# Finding the biaxial strain in the (110) plane that gives ZnCu2SiTe4 (I-42m) a chosen strain normal to the plane

Using PBEsol in VASP, we look for the biaxial strain in the (110) plane that brings the strain normal to the plane of ZnCu2SiTe4 (I-42m) to −1.75 %, within 0.20 %. Keep in mind that the settings are fixed in advance. Only -3, -1.5, +1.5 and +3 % can be used.

As a starting point, we take −1.5 %. The result is 1.26 %. To correct a value that is too high, we use the fact that a crystal that is stretched in a plane usually gets thinner across it. This leads to +3 %, and the run gives −2.13 %.

Since the results at −1.5 % and +3 % lie on either side of the target, we try +1.5 %, which lies between them. This gives −1.14 %. Since +1.5 % and +3 % are neighbours and their results bracket −1.75 % without either being close enough, no setting satisfies the tolerance. We report +3 % as the closest, with −2.13 %, and note that linear interpolation gives about +2.4 % for the target.

For reference, the following table collects every run from this section in the order they were made.

```
strain (%)  normal strain (%)
−1.5                     1.26
3                       −2.13
1.5                     −1.14
```